Using PBEsol in VASP 6.6.1, we look for the pressure that gives Na3LiZn2S4 (Imm2) a mean nearest-neighbour distance of 2.460 Å, within 0.008 Å. For this question the available settings are 0, 5, 10 and 20 GPa, and the answer must be drawn from among them.

At 5 GPa, the starting point, the result is 2.397 Å. The value so far is too low. Since pressure usually brings the atoms closer together, the next setting lies on the side that corrects this, and it is 0 GPa. It gives 2.465 Å. This is close enough to the target, and no further run is needed.